Tuning the volume per atom of Co2Ni4Pd (R-3m) by biaxial strain in the (0001) plane

Calculations with EAM, done in LAMMPS, are used to find the biaxial strain in the (0001) plane at which the volume per atom of Co2Ni4Pd (R-3m) comes to 11.48 Å³, within a tolerance of 0.03 Å³. For reference, the available settings are -1.2, 0, +1.2 and +2.4 %, and no others.

Starting at +2.4 %, the calculation gives 12.04 Å³. So far the result is too high, and stretching a crystal usually gives it more volume. The search therefore continues with +1.2 %, and the value becomes 11.85 Å³.

From the last two runs, a linear estimate gives roughly −1.1 %. The next run is at −1.2 %, the nearest available setting, with a result of 11.49 Å³. The result meets the target within the tolerance, which ends the search after three runs.